For Ge3C (P-4m2), the thickness of a film with (100) faces is sought at which the work function equals 4.398 eV within a tolerance of 0.010 eV. The calculations use PBEsol in VASP 6.6.1. At settings other than 5.4, 9.1, 12.7 and 16.3 Å, no runs could be done.

The first run, at 9.1 Å, gives 4.606 eV.

This value is too high. Since a single run does not indicate in which direction to proceed, a second run is made at 16.3 Å. It gives 4.396 eV. At 16.3 Å the value is 4.396 eV, which satisfies the target. In all, two runs were required.